Which of 10 crystals of three elements has a mean nearest-neighbour distance of 2.628 Å, within 0.040 Å? The mean nearest-neighbour distance is calculated for one candidate at a time, with SCAN in VASP 6.6.1. The candidates and their known mean atomic masses are listed below.

| candidate | mean atomic mass (u) |
|---|---|
| SiSn2Pb5 (R3m) | 162.69 |
| GaInO3 (R3m) | 46.51 |
| TaMoC2 (P-6) | 75.23 |
| NaScTe2 (I4/mcm) | 80.79 |
| BaRh2As2 (I4/mmm) | 98.60 |
| Cs3RbCl4 (Im-3m) | 78.25 |
| Sr2CaSe3 (P-3m1) | 75.37 |
| LuNbO4 (P2_1) | 55.31 |
| MgSiN2 (R3m) | 20.10 |
| Al2SbAs (Pmn2_1) | 62.66 |

Among crystals of three elements, a higher mean atomic mass mostly goes with a larger mean nearest-neighbour distance. This follows from earlier results and guides the search.

TaMoC2 is the first candidate. It gives 2.103 Å. This is under the target. Next is BaRh2As2, with a higher mean atomic mass of 98.60 u. The result is 2.626 Å. The result is close enough to the target of 2.628 Å. This crystal is the answer, found after two runs.